# Screening crystals that contain phosphorus for a given value of minimum optical phonon frequency

The task is to find, among 11 crystals that contain phosphorus, a crystal whose minimum optical phonon frequency lies within 2.0 cm⁻¹ of 55.2 cm⁻¹. Candidates are calculated one after the other with GFN1-xTB in tblite.

The table below collects the bulk modulus of the candidates, as found in earlier calculations.

| candidate | structure | bulk modulus (GPa) |
|---|---|---|
| AlIn5P6 | P-4m2 | 69.1 |
| Al7As2P3N2 | Imm2 | 73.0 |
| Al3In2AsP4 | R3m | 66.8 |
| In5AsP3N | Cm | 61.9 |
| In7P6N | Imm2 | 66.1 |
| In6AsP5 | R3 | 64.9 |
| B4P3N | Pmm2 | 188.9 |
| Al3GaInP5 | Imm2 | 70.9 |
| Al4AsP3 | P-4m2 | 69.7 |
| AlIn6As3P4 | R3m | 60.9 |
| Al5GaP6 | P31m | 66.9 |

The search is guided by earlier results for crystals that contain phosphorus, in which those with a higher bulk modulus mostly also have a higher minimum optical phonon frequency.

The search starts with Al3In2AsP4, which gives a minimum optical phonon frequency of 27.4 cm⁻¹. This is too low, so a crystal with a higher bulk modulus is next: Al7As2P3N2, whose bulk modulus is 73.0 GPa. It gives 47.2 cm⁻¹. This is below the target, and B4P3N is chosen next for its higher bulk modulus of 188.9 GPa. It yields 241.4 cm⁻¹. The search stops without a match. Based on the values obtained so far, a suitable crystal would need a bulk modulus from 73.0 GPa to 188.9 GPa, and no remaining candidate has one in that range. Of the crystals computed, Al7As2P3N2 came nearest, with 47.2 cm⁻¹.